We look for the share of Sb replaced by As that brings the bulk modulus of GaSb (zinc blende) to 57.9 GPa, with a tolerance of 1.0 GPa, using PBE calculations in VASP. The set of available settings is limited to 0, 25, 50, 75 and 100 %.

The first calculation is made at 50 % and gives 51.3 GPa. Since the value is too low and one run cannot indicate the direction, we try 25 % next. This gives 48.2 GPa.

Moving this way made things worse, so the next run is at 100 %, on the opposite side. It gives 59.8 GPa. The results at 50 % and 100 % bracket the target. A run at 75 %, in between, gives 55.0 GPa. The target of 57.9 GPa lies between the results for 75 % and 100 %, which are neighbouring settings, but neither result falls within the tolerance. The closer of the two is 100 %, with 59.8 GPa. A straight line between the two results would reach the target at about 90 %.